# A target volume per atom among crystals of two elements

One of 14 crystals of two elements is to be found whose volume per atom is 26.2 Å³, to within 0.7 Å³. PBEsol calculations in VASP treat one candidate at a time. Known beforehand is the mean atomic mass of every candidate:

| candidate | mean atomic mass (u) |
|---|---|
| PbSe (P4/nmm) | 143 |
| Si3O (P6_322) | 25 |
| TiB (P4/mmm) | 29 |
| Ga2O3 (R-3c) | 37 |
| AuGe (CsCl type) | 135 |
| LuBi (rock salt) | 192 |
| SnO (NiAs type) | 67 |
| Ti2H (Pn-3m) | 32 |
| KBr (R-3m) | 60 |
| NbP (CsCl type) | 62 |
| BiS (rock salt) | 121 |
| NaHg3 (Fm-3m) | 156 |
| MgSe (rock salt) | 52 |
| FePt (P4/mmm) | 125 |

In earlier results for crystals of two elements, mean atomic masses and volumes per atom mostly rise together. A higher mean atomic mass thus suggests a larger volume per atom. The search starts with SnO, which gives 15.6 Å³. The result is below the target. A higher mean atomic mass is needed, so PbSe (143 u) comes next and gives 27.5 Å³. The last two results give a linear estimate of about 135 u for the mean atomic mass. Among the rest, AuGe (135 u) is nearest. It gives 17.9 Å³. All three runs are done, and none gives the wanted crystal. By the search rule and the results, its mean atomic mass should be between 135 u and 143 u, but no untried candidate falls there. The closest result was 27.5 Å³, for PbSe.